To find which of 10 crystals that contain indium has an effective hole mass of 0.35 mₑ within 0.01 mₑ, I calculated the effective hole mass for one candidate at a time with PBE+D3(BJ) in GPAW 26.7.0. Here are the band gaps of the candidates, taken from calculations done before:

\begin{tabular}{lr}
\hline
candidate & band gap (eV) \\
\hline
AlInTeSe (Pm) & 0.66 \\
InB5N6 (P-62m) & 3.11 \\
In4Se3S (Pmn2\_1) & 0.47 \\
Ga2In6Se5S3 (Pm) & 0.56 \\
Ga3InSe4 (Cm) & 0.58 \\
AlGa2In3Se4S2 (Cm) & 0.74 \\
AlInSeS (Pm) & 1.18 \\
In4TeSe2S (Pm) & 0.36 \\
AlIn2As2P (Cm) & 0.68 \\
GaIn5Se5S (P3m1) & 0.32 \\
\hline
\end{tabular}

For crystals that contain indium, previous results suggest that the band gap and the effective hole mass tend to rise together. So a candidate with a larger band gap is likely to have a larger effective hole mass as well.

First up is In4TeSe2S, with an effective hole mass of 0.14 mₑ. We are below the target, so I chose AlInSeS, which has a larger band gap (1.18 eV). The calculation gives 0.36 mₑ. So this crystal is the one, found after two runs.